Selection among crystals that contain phosphorus by phonon-limited hole mobility at 300 K

This section searches 12 crystals that contain phosphorus for a phonon-limited hole mobility at 300 K of 1123 cm²/(V s) within 40 cm²/(V s), calculating one candidate at a time with r2SCAN in VASP. For the mobility, the bands were fitted to HSE06 in VASP, and the electron–phonon couplings come from a GGA in Quantum ESPRESSO.

Values of the band gap are available for every candidate from prior calculations. They are given in the table.

```
candidate  structure  band gap (eV)
Ga2AsP           R3m          1.445
Ca2AuP       Heusler          0.577
Si2BP          I-42d          0.564
AlGa3P4        P-43m          1.891
BaMg2P2       I4/mmm          1.059
AlGa2P3        I-4m2          1.908
Ga4AsP3        P-43m          1.568
AlGaInP3        P3m1          1.508
Ga3AsP2         P3m1          1.623
AlB2AsP2       I-4m2          0.905
Ga2BP3         I-4m2          0.913
NaLi2P       Heusler          1.954
```

Earlier results for crystals that contain phosphorus show that those with a larger band gap mostly have a lower phonon-limited hole mobility at 300 K. This guides the choice of the next candidate.

The search begins with Ga4AsP3. Its phonon-limited hole mobility at 300 K is 309 cm²/(V s). Too low a result calls for a smaller band gap. The candidate Ca2AuP, at 0.577 eV, gives 1099 cm²/(V s). Since this crystal matches the target of 1123 cm²/(V s), the search concludes with it.